The question is which of 11 crystals that contain silicon has a density of states at the Fermi level of 0.469 states/eV per atom, within 0.010 states/eV per atom. I calculate the density of states at the Fermi level for one candidate at a time with r2SCAN in VASP 6.6.1. All structures used here had first been relaxed with PBEsol.

The mean atomic mass is already known for each candidate:

```
candidate,mean atomic mass (u)
LaYPt4Si4 (P4mm),112.0
YAl2Si2 (P-3m1),39.8
HfSi (rock salt),103.3
Ta3Ni3SiGe2 (P-6),99.1
NiPtSiGe (Pmn2_1),88.6
Ti3NiSi4 (Pm),39.3
CaSi2 (R-3m),32.1
TiNbSi3Ge (C2),49.6
TaSi2 (Fddd),79.0
HfCoPtSi2 (I-4m2),97.7
SiGeC (P3m1),37.6
```

Among crystals that contain silicon, a higher mean atomic mass has mostly gone with a higher density of states at the Fermi level in earlier results. I let this guide my choice.

I begin with NiPtSiGe and obtain a density of states at the Fermi level of 0.259 states/eV per atom. Too low. The next candidate has a higher mean atomic mass: LaYPt4Si4 (112.0 u). The result is 0.468 states/eV per atom. This is the crystal sought. The search is complete.